Exercise: at which strain along [100] under uniaxial stress does the volume per atom of Ni2Si (Pnma) reach 10.66 Å³, within 0.01 Å³? We answer this with PBEsol calculations in VASP. Consider only 0, +1, +2 and +3 %, since runs at any other setting are not possible here.

We begin at 0 % and obtain 10.62 Å³. The current result is too low. It is known that stretching a crystal usually gives it more volume. The search therefore moves to +1 %, which gives 10.66 Å³. The value is accepted. In total, two runs were made.